This study addressed the pressure required for a density of 12.97 g/cm³ in NiPt2IrSi2 (R-3m), within 0.04 g/cm³. The density was calculated with PET-MAD-S 1.6 using UPET 0.3.1. Only the settings 0, 2, 4 and 8 GPa were available for the calculations.

At 8 GPa, the initial run resulted in 13.67 g/cm³. Because pressure raises the density and the last result was too high, the search proceeded to 4 GPa. This run gave 13.33 g/cm³. A linear estimate based on the last two runs gave about -0.2 GPa, and the next calculation was made at the nearest setting, 0 GPa. It gave 12.95 g/cm³. The target of 12.97 g/cm³ was thus met within the tolerance, and no further runs were made.